Target: a mean nearest-neighbour distance of 1.834 Å for AlCuO2 (P6_3/mmc), within 0.003 Å. The strain along [0001] under uniaxial stress is varied, and each run is calculated with PBEsol in Quantum ESPRESSO. The available settings are limited to -4.5, -3, -1.5 and 0 %.

Starting at 0 %, the result is 1.868 Å. As the value is too high and stretching a crystal usually moves its atoms apart, the next run uses -1.5 %. The result is 1.850 Å. By linear estimate from the last two runs, the target lies at about -2.8 %. The run at -3 %, the nearest setting available, gives 1.833 Å. This is within tolerance of the target, 1.834 Å, and the search ends after three runs.